Calculations with PBE in SIESTA 5.4.2 are used to find the biaxial strain in the (10-10) plane at which the density of states near the Fermi level of Rh3Ru7 (P3m1) equals 1.010 states/eV per atom to within 0.005 states/eV per atom. The crystal structures had been relaxed beforehand with PBEsol. Only the settings 0, +1, +2 and +3 % were available for the runs.

With 0 % as the first setting, the result is 0.969 states/eV per atom. Because the opening run already used the outermost setting and came out too low, the search could move in one direction only. The next run used +1 %, with the result 0.994 states/eV per atom.

According to a linear estimate from the last two runs, the target lies near +1.6 %. The closest available setting, +2 %, gives 1.020 states/eV per atom. Neither of the adjacent settings +1 % and +2 % meets the tolerance, although the target of 1.010 states/eV per atom lies between their results. The closest result belongs to +2 %, with 1.020 states/eV per atom. A linear estimate between the two puts the crossing at roughly +1.6 %.